Among 9 crystals that contain aluminium, I looked for one with an effective electron mass of 0.32 mₑ, give or take 0.02 mₑ. Each candidate was calculated separately with PBEsol in VASP.

Earlier calculations give the following minimum direct gap for the candidates:

\begin{tabular}{lrr}
\hline
candidate & structure & minimum direct gap (eV) \\
\hline
AlGaAsP & P3m1 & 1.16 \\
Al3Ga2SbAs4 & I-4m2 & 0.84 \\
Y2AlIn3N6 & Amm2 & 0.78 \\
Al2Ga2Bi2S9 & Pbam & 1.21 \\
Al4Sb3P & P-43m & 0.87 \\
La2YAlO6 & P4/mmm & 1.70 \\
YAl5N6 & P2/m & 1.83 \\
Sc2AlGaN4 & I-4 & 2.81 \\
ScAl2InN4 & I-4 & 2.78 \\
\hline
\end{tabular}

The earlier results for crystals that contain aluminium point to a trend: a larger minimum direct gap mostly goes along with a larger effective electron mass. That's what guides the choice here.

1. The first candidate is Sc2AlGaN4, and its effective electron mass comes out at 1.67 mₑ.
2. Since the result is above the target, I picked a crystal with a smaller minimum direct gap, Y2AlIn3N6 with 0.78 eV, and got 0.12 mₑ.
3. A straight-line fit to the last two points suggests a minimum direct gap of about 1.04 eV. That makes AlGaAsP (1.16 eV) the best remaining pick, and it comes out at 0.32 mₑ.

This crystal fits 0.32 mₑ, which means the search is over after three runs.